# Setting the strain normal to the plane of SrMg2Sb2 (P-3m1) by variation of biaxial strain in the (0001) plane

This entry records a search for the biaxial strain in the (0001) plane at which SrMg2Sb2 (P-3m1) has a strain normal to the plane of 0.71 %, to within 0.10 %. All runs use PBEsol in GPAW 26.7.0. Calculations could be carried out only at the following settings: -2, -1, +1 and +2 %.

At -2 %, the result was 1.33 %.

The present result is too high, and because a crystal that is stretched in a plane usually gets thinner across it, the appropriate side of the range is clear. The next run, at -1 %, returned 0.67 %.

The target is thus met within the tolerance, and the search concludes.

Exactly 0.71 % would correspond to approximately -1.06 %, by interpolation between the runs.